The search covers 10 crystals that contain zinc. Target: an effective electron mass of 0.153 mₑ, within 0.020 mₑ. Each candidate is calculated in turn, with PBE in GPAW 26.7.0. All crystal structures come from an earlier relaxation with PBEsol. Earlier calculations give the band gap of each candidate:

| candidate | band gap (eV) |
|---|---|
| ZnCdSn2O6 (R3) | 1.31 |
| MgZn2TeS2 (P3m1) | 0.57 |
| ZnCdSeS (Pmm2) | 1.02 |
| ZnCdW2O8 (P2) | 2.91 |
| MgZn4CdO6 (P3) | 0.93 |
| MgZnAl3GaO8 (R3m) | 3.99 |
| ZnAl4CdO8 (F-43m) | 3.27 |
| ZnCdSiO4 (Imma) | 1.59 |
| HfZnCu2S4 (I-4) | 1.28 |
| ZnGa4CdO8 (F-43m) | 2.06 |

Among crystals that contain zinc, a larger band gap mostly goes with a larger effective electron mass. Earlier results show this. The choice of candidate follows it.

MgZnAl3GaO8 is calculated first. It gives 0.335 mₑ.

That is too high. The next candidate has a smaller band gap: ZnAl4CdO8, at 3.27 eV. It gives 0.329 mₑ.

Too high. ZnGa4CdO8, with a smaller band gap of 2.06 eV, comes next. It yields 0.218 mₑ.

A straight line through the last two results puts the target at a band gap of about 1.35 eV. Of the remaining candidates, ZnCdSn2O6 comes nearest, at 1.31 eV. It gives 0.183 mₑ.

A straight line through the last two results points to a band gap of roughly 0.67 eV. Among those left, MgZn2TeS2 is nearest with 0.57 eV. Its result is 0.162 mₑ.

This crystal fits the requirement. No further candidates are needed.